## MgB2 (P6/mmm): finding the strain along [0001] under uniaxial stress that gives the wanted basal-plane product of resistivity and mean free path

At what strain along [0001] under uniaxial stress does MgB2 (P6/mmm) get a basal-plane product of resistivity and mean free path of 8.45 ×10⁻¹⁶ Ω m², within 0.02 ×10⁻¹⁶ Ω m²? Calculations with PBEsol in the unnamed plane-wave code answer that. Runs were only possible at -1.6, -0.8, 0, +0.8 and +1.6 %, so the answer is limited to those points.

First try: 0 %, which gives 8.38 ×10⁻¹⁶ Ω m². To see which way to go from a value that is too low, a second run at -1.6 % is needed. It gives 8.55 ×10⁻¹⁶ Ω m². Based on a straight line through the previous two runs, about -0.66 % should do it. Running at -0.8 %, the nearest option, gives 8.46 ×10⁻¹⁶ Ω m². With that, the target is met within tolerance and no further runs are needed.